# Density of Co3IrSi3Ge (R3) as a function of pressure

The aim is to find the pressure at which Co3IrSi3Ge (R3) has a density of 9.068 g/cm³, within 0.020 g/cm³. Method: PBE in GPAW. The available settings are 0, 2.5, 5 and 7.5 GPa, and no others can be run.

At 7.5 GPa the result is 9.373 g/cm³. So far the result is too high. Because pressure raises the density, the search moves to 2.5 GPa, which gives 9.177 g/cm³. A straight line through the last two runs reaches the target at about -0.3 GPa. The nearest available setting is 0 GPa, which gives 9.072 g/cm³. This is within the tolerance of the target, so the search ends.

The runs, in the order in which they were carried out, are as follows.

| pressure (GPa) | density (g/cm³) |
|---|---|
| 7.5 | 9.373 |
| 2.5 | 9.177 |
| 0 | 9.072 |